# Formation energy of Al2Ga3P5 (Cm) as a function of share of P replaced by As

At which share of P replaced by As does Al2Ga3P5 (Cm) attain a formation energy of -0.47 eV/atom, within a tolerance of 0.01 eV/atom? Calculations with PET-OMAD-S in UPET are used to answer this. Runs can be carried out at 0, 40, 60, 80 and 100 % only.

The search begins at 100 %, where the result is -0.36 eV/atom. With the first run placed at the limit of the range and its value above the target, the choice of direction is fixed. The workflow proceeds to 60 %, for which the result is -0.39 eV/atom. Since the previous step moved toward the target without reaching it, the setting is advanced to 40 %, where the result is -0.41 eV/atom. The change was in the correct direction but insufficient. Continuing to 0 % gives -0.47 eV/atom. This result is within the tolerance, and the search ends after four runs.